Which of 11 point defects in crystals that contain oxygen has a defect formation energy of 1.2 eV, within 0.2 eV? We calculate the defect formation energy for one candidate at a time, using PET-OMAD-S+D3(BJ) in UPET. We start from values found in earlier calculations. The following table gives the maximum shift of a host atom for each candidate.

\begin{tabular}{lrrr}
\hline
candidate & crystal structure & defect & max. shift of a host atom (Å) \\
\hline
HfTiO4 & P-42\_1m & Hf-on-Ti antisite, cell of 24 atoms & 0.11 \\
ZrHf2TiO8 & Pmm2 & Zr-on-Hf antisite (site 1 of 2), cell of 24 atoms & 0.03 \\
PbTiO3 & P4mm & Pb vacancy, cell of 29 atoms & 0.53 \\
Cu7AgO4 & P2/m & Cu vacancy (site 3 of 4), cell of 23 atoms & 0.21 \\
CaH2CClO3 & C2/m & Ca vacancy, cell of 31 atoms & 0.95 \\
SiO2 & P1 & O vacancy (site 1 of 8), cell of 23 atoms & 0.34 \\
Au2O3 & Fdd2 & H interstitial, cell of 31 atoms & 0.08 \\
AlGa2InO6 & R3 & Ga-on-Al antisite, cell of 40 atoms & 0.06 \\
Ba3In2SeO5 & P4/mmm & Ba interstitial, cell of 34 atoms & 1.14 \\
ZrTi2Pb3O9 & Pm & Pb vacancy (8-fold site), cell of 29 atoms & 0.64 \\
GeSnO4 & Cmmm & Ge-on-Sn antisite, cell of 24 atoms & 0.13 \\
\hline
\end{tabular}

We can make use of earlier results for point defects in crystals that contain oxygen. In those, the maximum shift of a host atom and the defect formation energy mostly rise together, so a larger maximum shift of a host atom points to a higher defect formation energy. We start the search with the Hf-on-Ti antisite in HfTiO4 and obtain -1.2 eV. The value is below the target. We therefore choose the Pb vacancy in PbTiO3, which has a larger maximum shift of a host atom of 0.53 Å, and obtain 4.7 eV. From the last two points, a straight line gives a maximum shift of a host atom of about 0.28 Å for the target. We pick the O vacancy in SiO2, whose maximum shift of a host atom of 0.34 Å is nearest, and obtain 1.3 eV. That value is near enough to the target, and we stop here with this crystal.